# ScNiSb (half-Heusler): strain along [001] under uniaxial stress required for a target transverse strain

For ScNiSb (half-Heusler), the strain along [001] under uniaxial stress giving a transverse strain of 0.6 % within 0.1 % is located with PBEsol calculations in VASP. Calculations are available only at -2.4, -1.2, +1.2 and +2.4 %.

At +1.2 %, the first run yields -0.3 %. Because a crystal that is stretched in one direction usually shrinks across it, a value that is too low calls for -1.2 %. This gives 0.3 %. A linear estimate from the last two runs puts the target at about -2.4 %. The nearest setting available is -2.4 %, which gives 0.6 %. This is within tolerance of the target, and the search ends.